At which share of Se replaced by S does the lattice parameter c of Zn2AlAgSe4 (I-42m) reach 11.2129 Å, within 0.0300 Å? We answer this with PET-MAD-S 1.6 calculations in UPET 0.3.1. Only a fixed set of settings can be used. These are 0, 25, 50, 75 and 100 %.

The first run, at 25 %, gives 11.0385 Å. This is too low. One run does not show which way to go, so we try 50 %. It gives 10.8890 Å. This moved away from the target. The next run is at 0 %, on the other side. The result is 11.1970 Å. This meets the target. The search is over after three runs.

All runs described above are listed here in order.

```
share replaced (%)    c (Å)
25                  11.0385
50                  10.8890
0                   11.1970
```